# Tuning the maximum zone-centre phonon frequency without LO shift of Zn2CdHgS4 (P3m1) by biaxial strain in the (10-10) plane

We search for the biaxial strain in the (10-10) plane that brings the maximum zone-centre phonon frequency without LO shift of Zn2CdHgS4 (P3m1) to 435 cm⁻¹. The tolerance is 1 cm⁻¹. All runs use Stillinger-Weber in LAMMPS. The settings available for runs are -1, 0, +1 and +2 %, and no others.

First run: at +1 %, the value is 442 cm⁻¹.
Too high so far. To find the direction, we try 0 %. The result is 449 cm⁻¹.
A linear estimate from the last two runs points to about +2.0 %. We run at +2 %, the closest setting available. The result is 435 cm⁻¹.
This is within the tolerance of the target, 435 cm⁻¹. The search ends here, after three runs.